The aim was to find the biaxial strain in the (111) plane at which the Fermi velocity of MnCo2Si (Heusler) reached 5.141 ×10⁵ m/s within 0.007 ×10⁵ m/s. This was determined from PBEsol calculations in the unnamed code. The grid of settings comprised -2, -1, 0, +1 and +2 % only.

The initial setting was +1 %, giving 5.065 ×10⁵ m/s.

Since the value was below the target and one run gave no indication of direction, a second calculation was performed at 0 %, yielding 5.105 ×10⁵ m/s.

From the last two points, a linear estimate put the target at roughly -0.9 %. The closest setting, -1 %, was used next and gave 5.137 ×10⁵ m/s.

This agreed with the target of 5.141 ×10⁵ m/s within the tolerance, and no more runs were needed after three runs.

The following table summarizes every run carried out for this section, in chronological order.

```
strain (%)  mean Fermi velocity (×10⁵ m/s)
1                                    5.065
0                                    5.105
-1                                   5.137
```